# Screening crystals of three elements for a target Debye temperature

Using PET-MAD-S 1.6 in UPET, I calculate the Debye temperature of 12 crystals of three elements one at a time until one reaches 484 K within 10 K.

The table gives the volume per atom of each candidate, taken from earlier calculations.

```
candidate	structure	volume per atom (Å³)
Al4GaAs5	I-4	22.9
WSiGe	I4mm	14.2
RuWO4	P-42_1m	10.9
In8AsP7	Cm	26.0
KNaI2	R-3m	38.3
ZrHf3N4	R-3m	11.8
NaCdSi	P4/nmm	23.1
Mg6AlSn	P-6m2	21.4
Zn6Se5S	Cm	22.2
AlIn2F9	P-3m1	15.5
Al3In4P7	R3m	23.4
Al6Cu2Ru	P-3m1	16.2
```

In earlier results for crystals of three elements, the Debye temperature mostly went down when the volume per atom went up. This guides the search.

1. The search begins with Mg6AlSn. Its Debye temperature is 321 K.
2. Below the target. A crystal with a smaller volume per atom comes next, RuWO4 with 10.9 Å³, giving 501 K.
3. A straight line through the last two results puts the target at a volume per atom of about 11.9 Å³. Of the candidates left, ZrHf3N4 comes nearest, with 11.8 Å³, and it gives 479 K.

The result lies within the tolerance, so this crystal is the one sought.